Finding the biaxial strain in the (0001) plane that gives LaLuO3 (P3m1) a target density

Calculations with PBEsol in GPAW are used to find out at which biaxial strain in the (0001) plane the density of LaLuO3 (P3m1) equals 8.352 g/cm³, to within 0.009 g/cm³. Calculations are possible at 0, +1, +2 and +3 %. Settings in between these values are not covered.

A first run is made at 0 %. It gives 8.421 g/cm³. A result that is too high can be corrected with a known relation, namely that stretching a crystal usually lowers its density. Following it, the search continues at +1 %, which gives 8.355 g/cm³. With this result inside the tolerance, the workflow stops, having used two runs in total.